The task is to find which of 10 crystals that contain gallium has a formation energy of -0.3611 eV/atom, within 0.0500 eV/atom. The formation energy is calculated for one candidate at a time, with PBEsol in Quantum ESPRESSO.

For each candidate, the mean atomic mass is known in advance, as the following table shows.

<table>
<tr><th>candidate</th><th>structure</th><th>mean atomic mass (u)</th></tr>
<tr><td>Sc2GaN3</td><td>C2/m</td><td>34</td></tr>
<tr><td>Ga3In3As4N2</td><td>Pm</td><td>73</td></tr>
<tr><td>Al2GaInP4</td><td>Pm</td><td>45</td></tr>
<tr><td>GaIn3As2P2</td><td>P3m1</td><td>78</td></tr>
<tr><td>Ga2In3As3P2</td><td>Imm2</td><td>77</td></tr>
<tr><td>AlGa5As3P3</td><td>Pm</td><td>58</td></tr>
<tr><td>AlGa7As8</td><td>P3m1</td><td>70</td></tr>
<tr><td>Al8Ga2Sb5AsP4</td><td>C2</td><td>58</td></tr>
<tr><td>Y2Sc2AlGaN6</td><td>C2</td><td>37</td></tr>
<tr><td>Al2GaN3</td><td>Pm</td><td>28</td></tr>
</table>

Among crystals that contain gallium, a higher mean atomic mass has mostly gone together with a higher formation energy in earlier results. This trend, which we apply only within crystals that contain gallium, guides our choice.

For the first candidate, Sc2GaN3, the calculation gives -1.4218 eV/atom. The result is too low, so we pick Ga3In3As4N2, which has a higher mean atomic mass of 73 u. Its calculation gives -0.0953 eV/atom. The linear estimate from the last two results is a mean atomic mass of roughly 65 u. Among those left, AlGa7As8, at 70 u, is nearest, and its calculation gives -0.3181 eV/atom. This is the crystal we were looking for, so the search ends here after three runs.